The task is to find the thickness of a film with (100) faces at which FeAs2 (Pnnm) has a mean nearest-neighbour distance of 2.3056 Å, within 0.0010 Å. The calculations are carried out with MACE-MPA-0 in MACE 0.3.16. Calculations are possible at 7.9, 10.5, 13.1 and 15.8 Å, but not at any setting in between.

The first calculation is made at 15.8 Å and gives 2.3143 Å. At the extreme setting the value is too high. With no setting further out to try, the search has to continue on the opposite side, and 13.1 Å is the next candidate. Its result is 2.3116 Å. The last step went in the right direction but not far enough, so the next run is at 10.5 Å. It gives 2.3060 Å. The target of 2.3056 Å is met within the tolerance, and the search ends here.

Below is a summary of all the runs, kept in the order in which they were made.

```
thickness (Å)  mean nearest-neighbour distance (Å)
15.8                                        2.3143
13.1                                        2.3116
10.5                                        2.3060
```